This search looks for a crystal among 12 crystals of space group I4/mmm whose effective electron mass comes to 0.84 mₑ, to within 0.02 mₑ. Each is calculated in turn with PBEsol in Quantum ESPRESSO 7.5. Band gap of the candidates, from earlier calculations:

| candidate | band gap (eV) |
|---|---|
| Mg3Cd2O5 | 0.79 |
| Na2MgF4 | 5.81 |
| Ba3Y2O6 | 2.62 |
| SrLi2Nb2O7 | 1.58 |
| K3Ca2Cl7 | 4.75 |
| NaBrF | 0.83 |
| MgSc2O4 | 2.48 |
| La2TeS2 | 1.07 |
| MgZn2O3 | 1.54 |
| Sr3Al2O6 | 2.08 |
| Na2BeO2 | 2.38 |
| Mg4ZnO5 | 2.73 |

For crystals of space group I4/mmm, a larger band gap has mostly gone with a larger effective electron mass in earlier results. That trend steers the selection.

Starting with Ba3Y2O6, the effective electron mass comes out as 1.29 mₑ. The result is above target, so Mg3Cd2O5, with a smaller band gap of 0.79 eV, is next. It gives 0.23 mₑ. Line through the last two results: band gap ≈ 1.84 eV. Nearest candidate left is Sr3Al2O6 at 2.08 eV. It gives 0.55 mₑ. Result too low. Next candidate MgSc2O4, band gap 2.48 eV, larger than before. Result 0.80 mₑ. After four runs, the search stops here. The trend in the results and the search rule place the wanted band gap between 2.48 eV and 2.62 eV, and no untried crystal has a value there. The nearest was MgSc2O4's, at 0.80 mₑ.